There are 9 crystals that contain carbon to choose from, and the target is a minimum direct gap of 2.978 eV, within 0.200 eV. Each candidate gets its own SCAN calculation in VASP 6.6.1. These values rest on structures that had already been relaxed with a different method, PBE. Known values of mean atomic mass for all candidates are collected below.

```
candidate,structure,mean atomic mass (u)
HfSiC2,P6_3mc,57.6
SiC2,P3m1,17.4
MgCO3,Pnma,16.9
Zr2HfSi3C6,P31m,43.1
Si4SnC5,R3m,29.1
KAuC2N2,R-3,48.0
Si2SnCO8,C2,26.2
SiCO4,I-4,17.3
HfC,P6_3mc,95.3
```

Earlier results for crystals that contain carbon show that those with a higher mean atomic mass mostly have a smaller minimum direct gap, which helps guide the choice.

The search starts with SiCO4, which gives 7.782 eV. Above the target, then. Next in line is HfSiC2, chosen for its higher mean atomic mass of 57.6 u, and it gives 1.397 eV. The last two points suggest, along a straight line, a mean atomic mass near 47.6 u. Among those left, KAuC2N2 is closest at 48.0 u, and its result is 3.109 eV. This crystal fits, and the search ends here.